**Adjusting pressure to reach a target minimum direct gap in AlInP2 (R3m)**

For AlInP2 (R3m), the question is which pressure gives a minimum direct gap of 2.29 eV, with a tolerance of 0.01 eV. The runs use MS2 in GPAW. Before these calculations, the structures were relaxed with a different method, PBEsol. Calculations are available only at 0, 0.5, 1 and 2 GPa.

The search begins at 0 GPa, which gives 2.15 eV. At the first setting, which lies at the edge of the range, the value was too low. The search continues on the only side left, with 0.5 GPa, and the result is 2.18 eV. On a straight line through the last two runs, the target falls at roughly 2.33 GPa. The next run is therefore at 2 GPa, which gives 2.29 eV. The result is within the tolerance, and with that the search is complete after three runs.